At which biaxial strain in the (001) plane does the volume per atom of FeNi3 (Cu3Au type) reach 10.53 Å³, within 0.02 Å³? Calculations with PBEsol in VASP answer this. The available settings are -1.2, 0, +1.2 and +2.4 %, and no others can be run.

Starting at 0 %, the calculation gives 10.60 Å³.
The current result is too high, and stretching a crystal usually gives it more volume. The search therefore continues with -1.2 %, which gives 10.48 Å³.
Among the available settings, none hits the target. The results for -1.2 % and 0 % bracket 10.53 Å³, and these two settings are neighbours. The better of them is -1.2 %, with 10.48 Å³. By linear interpolation, the target would be reached at roughly -0.7 %.